# Which biaxial strain in the (001) plane gives Si7Sn (Amm2) the wanted density

At which biaxial strain in the (001) plane does the density of Si7Sn (Amm2) reach 3.097 g/cm³, within 0.007 g/cm³? PBEsol calculations in VASP answer this. Only the settings -2, -1, 0, +1 and +2 % can be computed.

The first run, at +2 %, gives 2.960 g/cm³. The current value is too low, and stretching a crystal usually lowers its density. This points to +1 % as the next setting. It gives 2.993 g/cm³. Drawing a straight line through the last two points puts the target near -2.2 %. At -2 %, the nearest available setting, the value is 3.100 g/cm³. This matches the target within the tolerance. The search ends here, after three runs.